The task is to find the pressure at which MoSeS (P-6m2) has a minimum direct gap of 1.82 eV, to within 0.01 eV. I use B3LYP in VASP for the runs. The geometries come from a prior relaxation carried out with PBE+D3(BJ). The workflow only runs at a fixed set of settings, so I can choose among 0, 1, 2 and 3 GPa and no other values.

At 0 GPa, the first calculation yields 1.74 eV.

Because the first run, at the end of the range, gave a value that was too low, I could only move in one direction. I chose 1 GPa and obtained 1.78 eV.

Drawing a straight line through the last two points, I expect the target at about 2.0 GPa. The run at 2 GPa, the nearest setting, gives 1.82 eV.

With that, the target is met and no further runs are needed.